Target: a volume per atom of 26.09 Å³ for GaSe (P6_3/mmc), within 0.02 Å³. Setting: biaxial strain in the plane normal to [001]. Method: PBE+D3(BJ) in the unnamed plane-wave code. The available settings are limited to -2.13, -2.04, 0, +1.47, +4.43 and +4.59 %.

We start at 0 %, which gives 24.54 Å³.

+1.47 % comes next, because the value is too low and stretching a crystal usually gives it more volume. This run gives 25.08 Å³.

A linear estimate from the last two runs points to about +4.219 %. The closest setting we can use is +4.43 %, and it gives 26.09 Å³.

Close enough to 26.09 Å³, so no further runs are needed.